Searching crystals that contain tin for a target estimated Vickers hardness

The aim is to find, among 13 crystals that contain tin, one with an estimated Vickers hardness of 7.9 GPa to within 0.4 GPa. I compute the estimated Vickers hardness for one candidate at a time using r2SCAN in GPAW 26.7.0.

Earlier calculations give the bulk modulus for each candidate, as summarised below.

| candidate | bulk modulus (GPa) |
|---|---|
| GeSn (zinc blende) | 55.39 |
| GeSn (Pmma) | 54.06 |
| SiSn (P-6m2) | 63.31 |
| Si3Sn (Cmcm) | 78.45 |
| Si5Sn (P3m1) | 82.34 |
| Si7Sn (P-43m) | 86.34 |
| SnC (P6_3mc) | 138.41 |
| SiSn (wurtzite) | 63.28 |
| GeSn (wurtzite) | 55.22 |
| SnC7 (P-43m) | 278.60 |
| Si5Ge2Sn (Amm2) | 81.81 |
| SnC (zinc blende) | 137.81 |
| Si3Sn (P3m1) | 76.38 |

Among crystals that contain tin, a higher bulk modulus has mostly gone with a higher estimated Vickers hardness in earlier results, and I rely on this to choose among the candidates.

The first candidate is SnC7, for which I obtain 31.1 GPa. Too high. A crystal with a lower bulk modulus comes next, namely Si3Sn (P3m1) at 76.38 GPa, which gives 7.9 GPa. I therefore take this crystal as the one I was looking for, since its result meets the target within the tolerance. In total I made two runs.